The volume per atom of ZnCdO2 (P3m1) is to be brought to 13.6 Å³, with a tolerance of 0.1 Å³, by varying the biaxial strain in the (0001) plane. All values are obtained from PBEsol calculations in VASP. The settings at which a calculation may be performed are restricted to -2, -1, 0, +1 and +2 %.

A first run is made at +1 %, and a value of 14.1 Å³ is obtained.

The next setting is fixed by the observation that stretching a crystal usually gives it more volume. As the present value is too high, the run is made at 0 %. It gives 13.9 Å³.

Since the last step did not go far enough, -1 % is tried next, in the same direction. The result is 13.8 Å³.

If the last two points are joined by a straight line, the target is met at roughly -3.0 %. At -2 %, the nearest setting that can be used, the result is 13.6 Å³.

Since this lies within the tolerance, no further run is needed.